Out of 11 point defects in crystals that contain mercury, I looked for one with a change in volume per atom of -3.5 %, within 0.2 %. Each candidate was calculated in turn using PBE in GPAW 26.7.0.

Earlier calculations give the distance to the site's neighbours for every candidate, as shown in the following table.

\begin{tabular}{lrrr}
\hline
candidate & crystal structure & defect & mean distance to neighbours (Å) \\
\hline
ZnCdHg2Te4 & Pmm2 & 25\% As & 2.559 \\
Hg5Te3Se2 & Imm2 & 10\% Al & 2.579 \\
Zn2Hg2SeS3 & P3m1 & In-doped, cell of 48 atoms & 2.637 \\
MgZn2HgSe4 & Pmm2 & S-doped, cell of 32 atoms & 2.497 \\
ZnHg2Te3 & Imm2 & 16.7\% Bi & 2.803 \\
CdHgTeS & Pmm2 & I-doped, cell of 32 atoms & 3.153 \\
ZnHgS2 & P3m1 & Se-doped, cell of 36 atoms & 2.595 \\
Cd2HgS3 & P3m1 & Cu-doped, cell of 24 atoms & 2.336 \\
Zn3Hg3TeSe5 & P3m1 & 20\% Bi & 2.929 \\
HgCdTe2 & P3m1 & 25\% Al & 2.704 \\
Cu2HgSiSe4 & I-4 & Al-doped, cell of 32 atoms & 2.430 \\
\hline
\end{tabular}

In earlier results for point defects in crystals that contain mercury, the distance to the site's neighbours and the change in volume per atom mostly rise together, with a larger distance to the site's neighbours going with a larger change in volume per atom, and this guided the choice. For the first candidate, Se-doped ZnHgS2, the change in volume per atom is 0.8 %. Since the result is too high, I moved to Cu-doped Cd2HgS3, whose distance to the site's neighbours is smaller at 2.336 Å, and this gives -3.4 %. This lies close enough to the target of -3.5 %, so the search ended with this crystal after two runs.